At which pressure does the band gap of Ca3WO6 (R-3) reach 3.340 eV, within 0.008 eV? We answer this with PBEsol calculations in SIESTA. Runs are restricted to 0, 4, 8 and 16 GPa, and no other settings can be requested.

The first run, at 0 GPa, gives 3.294 eV.
Since the first run already sat at the end of the range and fell short of the target, only settings on one side are left. Next is 4 GPa: 3.344 eV.
With this result inside the tolerance, the search is complete.
By interpolation, the setting for exactly 3.340 eV is about 3.68 GPa.